Runs with PBE in Quantum ESPRESSO 7.5 are used to find the biaxial strain in the (010) plane that brings the in-plane stress of ZrTiPb2O6 (Pmm2) to 1.51 GPa, within 0.30 GPa. The choice is limited to -2.4, -1.2, +1.2 and +2.4 %, since runs are possible only there.

The first run, at +2.4 %, gives 2.87 GPa.

So far the result is too high, and more stretching needs more tensile stress. The search therefore continues with +1.2 %, giving 1.56 GPa.

This meets the target of 1.51 GPa within the tolerance after two runs.